## Search for a target ionisation energy among films with (11-20) faces

The aim is to find, among 12 films with (11-20) faces, one with an ionisation energy of 5.121 eV to within 0.050 eV. Candidates are calculated one after another using PBE+D3 in VASP 6.6.1. The crystal structures were relaxed beforehand with PBE. For each candidate, the band gap is known from earlier calculations and is given here.

```
candidate	crystal structure	film	band gap (eV)
Al3As2P(11-20)	P3m1	4.0 Å	2.0
CaGaGeH(11-20)	P3m1	10.4 Å	0.5
MgCdSe2(11-20)	P3m1	8.6 Å	2.1
Ga2O3(11-20)	R-3	10.2 Å	2.0
GaInSbAs(11-20)	P3m1	4.4 Å	1.5
CuCl(11-20)	wurtzite	7.7 Å	1.4
Al2AsP(11-20)	R3m	7.9 Å	1.3
InAlN2(11-20)	P3m1	5.0 Å	0.7
AlGa2As3(11-20)	P3m1	10.2 Å	0.8
LaAgO2(11-20)	R-3m	3.8 Å	2.8
Si2GeC(11-20)	R3m	3.6 Å	0.9
Al2BiAs(11-20)	P3m1	8.6 Å	1.0
```

For films with (11-20) faces, earlier results indicate that the ionisation energy is mostly higher where the band gap is larger. This trend guides the choice.

First in line is Al3As2P(11-20). Its calculated ionisation energy is 5.758 eV. This is too high, so a crystal with a smaller band gap comes next: GaInSbAs(11-20), whose band gap is 1.5 eV. It gives 5.200 eV. A straight line through the last two results places the target at a band gap of about 1.4 eV. Of the remaining candidates, CuCl(11-20) comes closest (1.4 eV), and it gives 5.091 eV. In total three runs were needed to find the crystal that was looked for.